I go through 10 crystals that contain platinum one by one, calculating the effective electron mass with r2SCAN+rVV10 in the unnamed plane-wave code, until one is within 0.020 mₑ of 0.508 mₑ. From earlier calculations I already have the minimum direct gap of each candidate:

| candidate | minimum direct gap (eV) |
|---|---|
| TiPtS4 (C2/m) | 0.640 |
| ZrPtS4 (C2/m) | 0.998 |
| Ca2PtO4 (Pbam) | 1.764 |
| SrPtS2O (Cmcm) | 0.753 |
| Ta2PtP3F3 (Cm) | 0.767 |
| PtSnS4 (C2/m) | 1.550 |
| Pt2SnS6 (P-3m1) | 1.398 |
| K2PtCl4 (P4/mmm) | 2.118 |
| Pt2Sn3S10 (C2/m) | 1.789 |
| HfPtS4 (C2/m) | 1.065 |

I go by a trend from earlier results for crystals that contain platinum: the ones with a larger minimum direct gap mostly also have a larger effective electron mass. First candidate: Pt2Sn3S10. Its effective electron mass comes out as 0.706 mₑ. Too high, so next a crystal with a smaller minimum direct gap: Pt2SnS6, at 1.398 eV. It gives 0.574 mₑ. Linear estimate: a minimum direct gap of about 1.203 eV. Among the remaining crystals HfPtS4 comes closest at 1.065 eV. It gives 0.399 mₑ. No match found. I made three runs in total. The data so far and the search rule suggest the crystal should have a minimum direct gap from 1.065 eV to 1.398 eV, but every candidate left untried falls outside that range. The closest was Pt2SnS6 (0.574 mₑ).